This search looks for the share of Si replaced by Ge at which the lattice parameter c of NaGaSi2O6 (C2/c) equals 5.35 Å within 0.01 Å. Each run is a MACE-MPA-0 calculation in MACE 0.3.16. Calculations can be run at 0, 25, 50, 75 and 100 %, but not at values in between or beyond these.

My first run is at 25 % and gives 5.39 Å.

That is too high, and one run does not tell me which way to go, so I make a second run at 0 %. It gives 5.35 Å. That is within the tolerance, so the search stops here.